For Ge2SeS (Pmn2_1), the pressure is sought at which the lattice parameter c equals 4.37 Å, within 0.01 Å. Calculations with rVV10, carried out in the unnamed plane-wave code, provide the answer. It should be understood that results can be obtained solely at 0, 1.5, 3 and 4.5 GPa.

The first run, at 3 GPa, gives 4.28 Å.

At this stage the result is too low. It is known that pressure usually shortens the lattice parameters, and the search therefore moves to 1.5 GPa, where the value is 4.37 Å.

It agrees with the target of 4.37 Å within the tolerance, which concludes the search.